Exercise: which of 16 crystals of space group P3m1 has an elastic constant C11 of 124.6 GPa, within 20.0 GPa? The elastic constant C11 is calculated one candidate at a time with PBEsol in the unnamed code.

The mean nearest-neighbour distance of each candidate is known from earlier calculations and is listed below.

| candidate | mean nearest-neighbour distance (Å) |
|---|---|
| Si3Ge | 2.3662 |
| Al2Ga4Sb3P3 | 2.4545 |
| AlB2Sb2As | 2.2315 |
| Ga2SbAsN2 | 2.1375 |
| Cu2AuSn | 2.5872 |
| HfTaNbC3 | 2.2355 |
| Zn5HgTe5Se | 2.6019 |
| Al2CuRh | 2.5018 |
| Ta2VMoC2 | 2.1102 |
| Mg2ZnCdSe4 | 2.5301 |
| NbVBC | 1.9687 |
| Si7SnC8 | 1.8954 |
| ZrHf2CN2 | 2.2520 |
| Ti2AlRu | 2.6223 |
| WMo7N8 | 2.1322 |
| MgHg2Te3 | 2.8036 |

The choice is guided by a trend seen in earlier results for crystals of space group P3m1: a larger mean nearest-neighbour distance mostly comes with a lower elastic constant C11. We begin with Mg2ZnCdSe4 and obtain 74.0 GPa. This is too low, so a crystal with a smaller mean nearest-neighbour distance is tried next: Al2Ga4Sb3P3, whose mean nearest-neighbour distance is 2.4545 Å. It gives 112.8 GPa. This crystal is the one sought, and the search ends.